## Adjusting share of As replaced by N to reach a target bulk modulus in BAs (zinc blende)

For BAs (zinc blende), the share of As replaced by N is sought at which the bulk modulus equals 165.0 GPa to within 10.0 GPa. The calculations employ PBEsol and were run in Quantum ESPRESSO. Only the settings 0, 25, 50, 75 and 100 % are open to calculation in the present work.

The initial run was made at 100 % and produced 385.5 GPa. The first run used the setting at one end of the range, and its value came out too high. That leaves only the settings on one side, so 75 % is tried next. It gives 268.5 GPa.

On a straight-line estimate through the last two results, the target lies at about 53 %. The next run was therefore made at 50 %, the nearest possible setting, and gave 206.0 GPa. A linear estimate from the last two results places the target at about 34 %. The run was made at 25 %, the closest setting available, and yielded 169.4 GPa. The tolerance is met, and the search is accordingly closed.